# Which of the crystals of space group Pnnm has the wanted volume per atom

The aim is a volume per atom of 17.530 Å³, within 0.300 Å³, among 8 crystals of space group Pnnm. Each candidate gets its own revPBE calculation in SIESTA 5.4.2. The mean atomic mass of each candidate is already known and is listed below.

| candidate | mean atomic mass (u) |
|---|---|
| NiAs2 | 69.51 |
| CuS2 | 42.56 |
| NiP2 | 40.21 |
| IrS2 | 85.45 |
| NiPb2 | 157.70 |
| RuS2 | 55.06 |
| PtS2 | 86.40 |
| NiSb2 | 100.74 |

Earlier results for crystals of space group Pnnm show that those with a higher mean atomic mass mostly have a larger volume per atom. This guides the choice among the candidates.

The search starts with NiPb2, whose volume per atom comes out at 24.907 Å³.

The result lies above the target, so the search moves to a lower mean atomic mass. NiAs2, at 69.51 u, gives 17.369 Å³.

Found it. This crystal meets the tolerance after two runs.